### Which biaxial strain in the (001) plane gives ZrHfSn2S8 (C2/m) the wanted volume per atom

Search log for ZrHfSn2S8 (C2/m): which biaxial strain in the (001) plane gives a volume per atom of 22.5 Å³, with a tolerance of 0.1 Å³? Each point is a PBEsol calculation in VASP. Runs can be done at -2.4, -1.2, 0, +1.2 and +2.4 % only.

First run at 0 %: 22.9 Å³. With the value too high and the fact that stretching a crystal usually gives it more volume, -1.2 % is the next setting to run. It yields 22.5 Å³. That is within tolerance, so the search stops here.